Here is how I found the strain along [001] under uniaxial stress at which Al3Sb2As (Cmcm) has a transverse strain of -0.752 %, to within 0.080 %. All runs were done with PBEsol in VASP. Bear in mind that the calculations can be set up at -2.4, -1.2, +1.2 and +2.4 % and at no other settings.

My starting point was +1.2 %, and the result there was -0.375 %.

Since the value was too high and a crystal that is stretched in one direction usually shrinks across it, the sensible next step was +2.4 %. It gave -0.761 %. Since this lies within the tolerance, the search was complete after two runs.